The question is at which biaxial strain in the (0001) plane the maximum atomic spin moment of FeSn (P6/mmm) reaches 1.891 μB, within 0.010 μB. Calculations with PBEsol in FLEUR answer it. Structures were not relaxed in this step. They had been relaxed beforehand with PBE. Calculations can be performed at -1.2, 0, +1.2 and +2.4 % and at no other setting.

The search starts at +1.2 %. The result is 2.033 μB.

The result lies above the target. The direction of change is not yet known. A second run follows at 0 %. It gives 1.965 μB.

A straight line through the last two runs reaches the target at about -1.3 %. The nearest available setting is -1.2 %. It gives 1.897 μB.

This value is within the tolerance around the target of 1.891 μB. The search is complete after three runs.

The table that follows records each run of the procedure above in its order of execution.

| strain (%) | max. spin moment of an atom (μB) |
|---|---|
| 1.2 | 2.033 |
| 0 | 1.965 |
| -1.2 | 1.897 |